### Finding the number of layers at which SnSeS (P3m1) reaches a chosen band gap

The aim here is a band gap of 0.72 eV for SnSeS (P3m1), accurate to 0.03 eV, and the setting to vary is the number of layers. All runs use r2SCAN+D3(BJ) in GPAW. The crystal structures were relaxed beforehand with PBE+D3(BJ). It is worth stating the constraint explicitly: the only settings available for runs are 1, 2, 3 and 4 layers.

A first run at 1 layer yields 1.22 eV. With the first run at one end of the range and its value too high, there is only one direction left to search. 2 layers comes next and yields 1.10 eV. We are closer, though not yet there. Continuing to 4 layers, we find 0.72 eV. This is within the tolerance, and the search is complete after three runs.